Setting the pressure to get the target lattice parameter a for Mg2SiO4 (I4/mmm)

My goal was a lattice parameter a of 3.469 Å for Mg2SiO4 (I4/mmm), within 0.003 Å, by adjusting the pressure. I did the calculations in Quantum ESPRESSO at the PBE level. Of all the settings, only 0, 2.5, 5 and 10 GPa are open to me for runs.

My first run, at 0 GPa, gave 3.502 Å.

The last result was too high, and since pressure usually shortens the lattice parameters, 2.5 GPa was the sensible next setting. That run gave 3.484 Å.

The last two runs, joined by a straight line, point to about 4.6 GPa. I went with 5 GPa, the closest I could do, which gave 3.467 Å.

This is close enough to 3.469 Å, and the search ended with that run.

I have put all of these runs in a table below, in the order they were done.

```
pressure (GPa)	a (Å)
0	3.502
2.5	3.484
5	3.467
```